Solving for pressure at a prescribed lattice parameter c of MnCoAs2 (Pmn2_1)

For MnCoAs2 (Pmn2_1), which pressure gives a lattice parameter c of 5.911 Å within 0.008 Å? Calculations with PBE in GPAW 26.7.0 decide. Only the settings 0, 4, 8, 12 and 16 GPa are available for calculation.

At 0 GPa, the first run gives 5.967 Å.

It is known that pressure usually shortens the lattice parameters. With the value too high, the search moves to 4 GPa, which gives 5.916 Å. The target is 5.911 Å, and this result is within the tolerance. Total: two runs.